The task is to find the share of Mo replaced by W at which the density of states near the Fermi level of Mo2SiC (P-6m2) reaches 0.429 states/eV per atom, within 0.004 states/eV per atom. We answer this with PBEsol calculations in Quantum ESPRESSO. The settings we are able to run are 0, 33.3, 50, 83.3 and 100 %, and no others.

The first run, at 100 %, gives 0.384 states/eV per atom. The first run, at the outermost setting, gave a value that is too low. With that, the search can only move in one direction. Next comes 50 %, with a result of 0.428 states/eV per atom. This value is close enough to the target, and we stop after two runs.